# Choosing the biaxial strain in the (11-20) plane that gives InN (wurtzite) a target volume per atom

The task in this exercise is to find the biaxial strain in the (11-20) plane that brings the volume per atom of InN (wurtzite) to 15.623 Å³, to within 0.020 Å³, using SevenNet-l3i5+D3(BJ) as implemented in SevenNet 0.13.0. Calculations are available only at the following settings: -1, -0.5, 0, +0.5 and +1 %.

At 0 %, the first result is 15.787 Å³. Recall that stretching a crystal usually gives it more volume. The value so far being too high, the next run takes -1 %, and the result is 15.625 Å³. Here the result meets the target within the tolerance, and the search is complete after two runs.